The question in this part is which of 8 crystals that contain selenium has a volume per atom of 27.3 Å³, within 0.3 Å³, where the volume per atom is calculated for one candidate at a time with r2SCAN in VASP. For each candidate, the mean atomic mass is already known, as shown in the table below.

| candidate | structure | mean atomic mass (u) |
|---|---|---|
| Mg2GaAgSe2S2 | Pmn2_1 | 56.03 |
| GaSe | I4/mcm | 74.35 |
| Cd5Hg3Te6SeS | P1 | 127.53 |
| Cd3HgSe2S2 | Cm | 94.99 |
| AlInSe2 | Pmmn | 74.94 |
| AlAgSe2 | R-3m | 73.20 |
| Ca3PbSe4 | Pmmm | 80.41 |
| ZnSnPbSe4 | I-4 | 101.02 |

Among crystals that contain selenium, previous results suggest that when the mean atomic mass is higher, the volume per atom is mostly larger too, so this relation was used to select candidates. The search begins with Mg2GaAgSe2S2, for which the calculation gives 23.8 Å³. As this is too low, a crystal with a higher mean atomic mass was needed, so AlInSe2 (mean atomic mass of 74.94 u) came next and gave 24.7 Å³. The value is below the target, so the search moves to a candidate with a higher mean atomic mass. This is Cd3HgSe2S2, whose mean atomic mass is 94.99 u, and it gives 27.3 Å³. This is close enough to the target of 27.3 Å³, so this crystal is the one that was sought, found after three runs.